Finding the share of Pb replaced by Hg that gives PbTe (rock salt) the wanted density

Goal: find the share of Pb replaced by Hg at which the density of PbTe (rock salt) is 9.90 g/cm³, give or take 0.10 g/cm³. The calculations are done with MS2 in VASP. Only a fixed set of settings is available for runs, namely 0, 25, 50, 75 and 100 %.

We start at 100 % and get 10.13 g/cm³. The first run already used the setting at one end of the range, and the result came out too high. That leaves only the settings on one side, so the next run uses 75 %, which gives 9.59 g/cm³. This search finishes without a setting inside the tolerance. The closest result is 10.13 g/cm³, from 100 %. The target of 9.90 g/cm³ falls between the results of the neighbouring settings 75 % and 100 %, and a straight-line estimate places it near 89 %.